Using PBE in VASP, candidates from 14 crystals that contain oxygen are calculated one after another until one has a net spin moment per atom of 1.70 μB, within 0.02 μB. The density of states near the Fermi level of each candidate, known from earlier calculations:

```
candidate         structure  DOS within 0.2 eV of the Fermi level (states/eV per atom)
BiFeO3     cubic perovskite                                                       0.54
KTaFeBiO6              P4mm                                                       0.37
LaCrSbO              P4/nmm                                                       0.44
CsYV2O6              P4/mmm                                                       0.41
Eu2CuO4              I4/mmm                                                       1.08
VInO3                   R3c                                                       0.65
BaHfTi2O6               R32                                                       0.37
Ba2CoMoO6             Fm-3m                                                       0.47
GaInFeO4                R3m                                                       0.45
Ba2FeMoO6             Fm-3m                                                       0.21
SrMgVO4                I4mm                                                       0.33
LiV2AgO4               P2/m                                                       0.57
MnCuGe2O6                R3                                                       0.69
NiBiO3                  R3c                                                       0.37
```

Among crystals that contain oxygen, a higher density of states near the Fermi level has mostly gone with a larger net spin moment per atom in earlier results, and the choice follows this.

1. Calculated first, Ba2FeMoO6 has a net spin moment per atom of 0.40 μB.
2. That is too low, so a crystal with a higher density of states near the Fermi level is next: Eu2CuO4, at 1.08 states/eV per atom. It gives 1.70 μB.

With this result the search is complete: this crystal meets 1.70 μB.